We want the biaxial strain in the (110) plane at which V (bcc) has a Drude plasma energy of 8.482 eV, within 0.008 eV. To find it, runs are made with PBEsol in the unnamed plane-wave code. The choice of settings is limited to -0.75, 0, +0.75 and +1.5 %, and no further values can be calculated.

At 0 %, the starting point, the result is 8.427 eV. The result falls short of the target, but it does not tell us which way to go. A second run at −0.75 % gives 8.486 eV. The value lies inside the tolerance, so the search finishes with two runs. Between the runs, the value should equal 8.482 eV exactly at about −0.699 %, by interpolation.